At what biaxial strain in the (001) plane does Fe2PdIr (P4/mmm) have a maximum atomic spin moment of 2.88 μB, within 0.01 μB? Calculations with PBE in Quantum ESPRESSO answer this. Calculations are available only at the following settings: -1.6, -0.8, 0, +0.8 and +1.6 %.

At 0 %, the starting point, the result is 2.93 μB. This is too high. A single run does not show which way to go, so a second run is made at +1.6 %. It gives 2.99 μB.

Drawing a straight line through the two latest results puts the target near -1.33 %. At -1.6 %, the nearest setting, the result is 2.87 μB. Here the result is close enough to 2.88 μB to fall within the tolerance, which ends the search.